Which share of Zr replaced by Y gives ZrO2 (C2/m) the wanted distance to the site's neighbours

The task was to set the share of Zr replaced by Y so that ZrO2 (C2/m) had a distance to the site's neighbours of 2.2033 Å, within 0.0300 Å. Calculations with MACE-MPA-0 in MACE 0.3.16 answered it. The answer had to come from runs at 0, 8.33, 12.5 and 25 %. Those were the only settings allowed.

At 12.5 %, the first run gave 2.2872 Å. That was too high. One run did not show which way to go, so we tried 0 %. It gave 2.1512 Å. A straight line through the last two runs reached the target at about 4.8 %. The nearest available setting was 8.33 %. It gave 2.2856 Å. Results for the neighbouring settings 0 % and 8.33 % bracketed the target of 2.2033 Å. Neither was close enough. The best was 0 %, with 2.1512 Å. A straight line between the two results hit the target at about 3.2 %. No setting was found.

Here is the full record of runs, from first to last.

| share replaced (%) | mean distance to neighbours (Å) |
|---|---|
| 12.5 | 2.2872 |
| 0 | 2.1512 |
| 8.33 | 2.2856 |